**Adjusting the strain along [001] under uniaxial stress to obtain a chosen uniaxial stress for Pb3Te2S (I4/mmm)**

The aim of this part is to find the strain along [001] under uniaxial stress at which the uniaxial stress of Pb3Te2S (I4/mmm) reaches 2.5 GPa, to within 0.3 GPa, using PBEsol calculations in VASP. Only the settings -2.4, -1.2, +1.2 and +2.4 % were available for the runs.

The search begins at -1.2 %, where the result is -1.6 GPa. Physics gives a clear hint here: more stretching needs more tensile stress. With the value too low, the next setting to try was +1.2 %, and it produced 1.4 GPa. The last two runs give a straight line that meets the target at roughly +2.1 %, and the run at the closest available setting, +2.4 %, gives 2.5 GPa. This meets the target of 2.5 GPa within the tolerance, which brought the search to an end.